**SnSeS (P3m1): finding the strain along [11-20] under uniaxial stress that gives the wanted mean nearest-neighbour distance**

To find the strain along [11-20] under uniaxial stress at which the mean nearest-neighbour distance of SnSeS (P3m1) comes to 2.629 Å, give or take 0.001 Å, I did a series of PBE+D3(BJ) runs in the unnamed plane-wave code. The only settings available for runs are 0, +1.2, +2.4 and +3.6 %.

At 0 % the result is 2.643 Å.

Since the starting setting was already an extreme one and the result was too high, I could only move in one direction. The next run, with +2.4 %, gives 2.629 Å. This meets the target of 2.629 Å within the tolerance, and I stopped after two runs.